The target is a band gap of 1.20 eV for Na3LiS4 (P-3m1), within 0.01 eV. The setting to vary is the biaxial strain in the (0001) plane. Each run uses LDA in GPAW. All structures had been relaxed with PBEsol first. That is a different method from the one used here. The available settings are -2.4, -1.2, 0, +1.2 and +2.4 %, and no others.

Start at 0 %. The result is 1.15 eV. Too low, and one run gives no direction. A second run follows at +2.4 %. It gives 1.24 eV. A straight line through the last two runs reaches the target at about +1.3 %. The nearest available setting is +1.2 %. It gives 1.20 eV. This is within the tolerance of the target value. We stop here after three runs.